At which biaxial strain in the (001) plane does the volume per atom of Ge3Sn5O8 (P4mm) come to 16.25 Å³, within 0.05 Å³? Calculations with rev-vdW-DF2 in VASP give the answer. Keep in mind that runs exist for -2.4, -1.2, 0, +1.2 and +2.4 % only.

Starting at 0 %, we obtain 16.51 Å³.

At this point the result is too high. It is known that stretching a crystal usually gives it more volume. The search therefore continues with -1.2 %, and the value becomes 16.26 Å³.

This meets the target within the tolerance. In total the search took two runs.